The question is at which strain along [001] under uniaxial stress the volume per atom of BaSrTi2O6 (P4/mmm) reaches 12.88 Å³, within 0.02 Å³. I answer it with PET-OMat-S calculations in UPET 0.3.1. Runs are available only at -3, -1.5, 0, +1.5 and +3 %.

The first run, at −1.5 %, gives 12.60 Å³. Status: the value is too low. From physics, stretching a crystal usually gives it more volume. I therefore ran 0 % next, which returned 12.69 Å³.

The straight line through the last two results meets the target at about +3.2 %. At +3 %, the closest setting, the result is 12.88 Å³. That is within tolerance, so I stopped there.

I list the runs here in the sequence in which I carried them out.

```
strain (%)  volume per atom (Å³)
−1.5                       12.60
0                          12.69
3                          12.88
```